The aim is to find which of 8 crystals of space group P4_2/mmc has a formation energy of -0.576 eV/atom, to within 0.020 eV/atom. The formation energy is calculated for one candidate at a time with r2SCAN in the unnamed code. The candidates, with their previously known mean atomic masses, are these:

\begin{tabular}{lr}
\hline
candidate & mean atomic mass (u) \\
\hline
CuO & 40 \\
LiPbAs & 96 \\
PtS & 114 \\
PtTe & 161 \\
PtO & 106 \\
LaNbAlPbO6 & 56 \\
TiPtMo2 & 109 \\
PtSe & 137 \\
\hline
\end{tabular}

Among crystals of space group P4_2/mmc, a higher mean atomic mass has mostly gone with a higher formation energy in earlier results. This trend is used to choose which candidate to try.

The first candidate is PtTe, whose formation energy comes out at -0.312 eV/atom.

Since the result is above the target, PtSe is chosen next for its lower mean atomic mass of 137 u. Its result is -0.378 eV/atom.

A straight line through the two most recent results gives an estimated mean atomic mass of 65 u for the target. LaNbAlPbO6, whose mean atomic mass of 56 u is the nearest available, gives -2.788 eV/atom.

This is too low, so a crystal with a higher mean atomic mass comes next: PtS, whose mean atomic mass is 114 u. It gives -0.565 eV/atom.

With this the search is complete after four runs: this is the crystal required.